# VBrCl (Cm): adjusting pressure to reach a chosen lattice parameter c

At which pressure does VBrCl (Cm) have a lattice parameter c of 5.9326 Å, within 0.0100 Å? We answer this question with PBE+D3(BJ) calculations in the unnamed plane-wave code. We can only run the calculations at 0, 0.5, 1, 1.5 and 2 GPa.

The search starts at 0 GPa, where the result is 6.0092 Å. So far the result is too high. We know that pressure usually shortens the lattice parameters. This points to 0.5 GPa, which yields 5.9355 Å. The search stops here, with two runs in total, because this value matches 5.9326 Å closely enough.